### Determination of the thickness of a film with (10-10) faces that sets the density of states near the Fermi level of ZnAl2 (CdI2 type)

To find the thickness of a film with (10-10) faces giving ZnAl2 (CdI2 type) a density of states near the Fermi level of 0.348 states/eV per atom (tolerance 0.002 states/eV per atom), a series of PBE calculations was run in SIESTA 5.4.2. Calculations are available only at the following settings: 7.3, 9.7, 12.1 and 14.5 Å.

A first calculation at 7.3 Å yields 0.449 states/eV per atom. Run 1 was made at an extreme setting. Its result exceeds the target, which leaves the settings on one side as the only candidates. 12.1 Å follows and yields 0.349 states/eV per atom. This is within the tolerance, and the search ends.